Calculations with PET-OMAD-S, run in UPET, are used here to find which of 10 crystals that contain silicon has a lattice thermal conductivity at 300 K of 91 W/(m K), within a tolerance of 2 W/(m K), testing one candidate at a time.

The table below gives the transverse speed of sound for each candidate, taken from earlier calculations.

| candidate | transverse speed of sound (km/s) |
|---|---|
| SiO2 (I-42d) | 3.67 |
| Si9Ge (I-4) | 4.31 |
| Si5GeSn2 (Cmm2) | 2.92 |
| Si7Sn (Amm2) | 3.70 |
| Si9Pb (Imm2) | 3.39 |
| Si7PbC8 (F-43m) | 5.44 |
| NbRhSi (half-Heusler) | 3.35 |
| SiO2 (P3_221) | 3.97 |
| SiS2 (I-42d) | 2.52 |
| Si7Ge (Amm2) | 4.22 |

In earlier results for crystals that contain silicon, the transverse speed of sound and the lattice thermal conductivity at 300 K have mostly risen together, so that a higher transverse speed of sound meant a higher lattice thermal conductivity at 300 K. The search follows this trend.

We start with NbRhSi. Its lattice thermal conductivity at 300 K is 36 W/(m K). To bring the value up toward the target, we take Si7PbC8, with a higher transverse speed of sound of 5.44 km/s. Its result is 90 W/(m K). This result is within the tolerance, and so this crystal is the answer to the search.